Which of 11 crystals that contain germanium reaches a minimum direct gap of 1.25 eV, within 0.10 eV? We answer by computing candidates in turn with HSE06@PBE in GPAW. We used structures relaxed previously with r2SCAN.

The mean atomic mass is already known for every candidate, as listed below.

```
candidate          mean atomic mass (u)
Ge7C5 (R3)                        47.37
Si2GeN4 (R3m)                     26.40
SiGe3O8 (Cmmm)                    31.16
Ca2GeO4 (Pbam)                    30.97
SiGeSn2Se4S4 (C2)                 65.19
Ge7Te6Se (R3)                     96.64
Ge2SnO6 (C2/c)                    40.00
SiGe5 (Imm2)                      65.21
SiGe3O8 (P2/m)                    31.16
Y2SiGeO7 (Cm)                     35.50
Si5Ge (Pmma)                      35.51
```

In earlier results for crystals that contain germanium, a higher mean atomic mass usually accompanies a smaller minimum direct gap. Candidates are chosen with this in mind.

Our first candidate, Ge7Te6Se, yields 1.10 eV. This falls short of the target. The next candidate has a lower mean atomic mass. We choose SiGe5, with 65.21 u, which yields 1.20 eV. The target, 1.25 eV, is thus met by this crystal. In total the search took two runs.